## Looking through crystals of space group R-3 for a given band gap

We want a crystal with a band gap of 2.622 eV, give or take 0.080 eV, from a set of 11 crystals of space group R-3. Each candidate gets its own LDA calculation in CP2K. We have the formation energy for all candidates from earlier calculations. They are listed here.

```
candidate  formation energy (eV/atom)
Sc2SnPbO6                       -2.63
SbI3                            -0.73
Y2SnPbO6                        -2.65
ZnGeO3                          -1.87
MgGeSe3                         -0.47
NaBiO3                          -1.24
LaI3                            -1.89
CaSnO3                          -2.50
MgSnO3                          -2.28
SnPbBi2O6                       -1.34
Sc2O3                           -3.86
```

In earlier results for crystals of space group R-3, the band gap was mostly smaller where the formation energy was higher. This helps decide which candidate to try.

The search opens with Y2SnPbO6, whose band gap is 3.058 eV.

Since the result is too high, we turn to MgSnO3, which has a higher formation energy (-2.28 eV/atom). It gives 2.884 eV.

The linear estimate is a formation energy of about -1.72 eV/atom. ZnGeO3, whose formation energy is -1.87 eV/atom, comes nearest and gives 2.600 eV.

That matches 2.622 eV within the tolerance, so this is our crystal.